# Search over share of In replaced by Ga for a target electronic permittivity of InS (Pnnm)

This search looked for the share of In replaced by Ga that brought the electronic permittivity of InS (Pnnm) to 9.84, within 0.08, using PBEsol calculations in VASP 6.6.1. Runs were possible only at 0, 25, 50, 75 and 100 %.

The search began at 25 %, which gave 10.19. The value exceeded the target, and one run alone gave no direction. A run at 0 % followed and gave 10.41.

From the last two runs, a linear estimate placed the target near 65 %. The closest setting that could be used was 75 %, where the value was 9.32. The straight line through the two latest points met the target at about 39 %. At 50 %, the nearest available setting, the result was 9.89. This met the target within the tolerance. In all, four runs were made.

The following table records every run described above, in order of execution.

```
share replaced (%)  electronic relative permittivity
25                                             10.19
0                                              10.41
75                                              9.32
50                                              9.89
```